Target transverse speed of sound for PbS (rock salt): search over the share of S replaced by Te

We search for the share of S replaced by Te that brings the transverse speed of sound of PbS (rock salt) to 1.757 km/s ± 0.010 km/s. All runs use PBE in VASP. Only the settings 0, 25, 50, 75 and 100 % can be used.

The search begins at 25 %, which gives 1.923 km/s.

This is too high. One run does not show which way to go, so a second run is made at 0 %. It gives 2.034 km/s.

We reverse direction and run at 75 %. The result is 1.797 km/s.

That moved toward the target but fell short. At 100 %, further on, the result is 1.752 km/s.

The result meets the target of 1.757 km/s within the tolerance. The search ends after four runs.

All runs described above are listed here in order.

| share replaced (%) | transverse speed of sound (km/s) |
|---|---|
| 25 | 1.923 |
| 0 | 2.034 |
| 75 | 1.797 |
| 100 | 1.752 |